We wanted to find the biaxial strain in the (001) plane at which LaClO (P4/nmm) had a density of 5.58 g/cm³, give or take 0.01 g/cm³. For that we ran AM05 in SIESTA. Only the settings -3, -1.5, 0, +1.5 and +3 % are admissible for the calculations.

Our first try was at 0 %, which came out at 5.51 g/cm³.

At this point the value was too low. We knew that stretching a crystal usually lowers its density, so we moved to -1.5 %, which gave 5.58 g/cm³.

That was within the tolerance, so we stopped there.